Searching among crystals of space group P-42_1m for a given formation energy

This section searches 13 crystals of space group P-42_1m for a crystal with a formation energy of -1.2851 eV/atom, to within 0.1000 eV/atom. Each candidate in turn is calculated in VASP with PBE.

Values of the volume per atom, known from earlier calculations, are available for all candidates and are gathered below.

\begin{tabular}{lr}
\hline
candidate & volume per atom (Å³) \\
\hline
HfGeO4 & 11.2 \\
Y2Si3N4O3 & 12.0 \\
HgWTeO6 & 15.2 \\
MgSb2O6 & 12.0 \\
GaAgTe2 & 27.0 \\
TiSiO4 & 9.3 \\
HfTiO4 & 11.7 \\
AlAgTe2 & 26.3 \\
HfSnO4 & 12.7 \\
HfSiO4 & 10.3 \\
MgNb2O6 & 11.8 \\
Hf4CN & 15.9 \\
HfVO4 & 11.3 \\
\hline
\end{tabular}

Previous results for crystals of space group P-42_1m indicate that a larger volume per atom mostly comes with a higher formation energy. Candidates are chosen with this in mind.

1. We begin with HfVO4, which gives -2.8963 eV/atom.
2. This is too low, so a crystal with a larger volume per atom comes next: HgWTeO6, with 15.2 Å³. It gives -1.3444 eV/atom.

That matches the target of -1.2851 eV/atom within the tolerance, so this is the crystal that was looked for.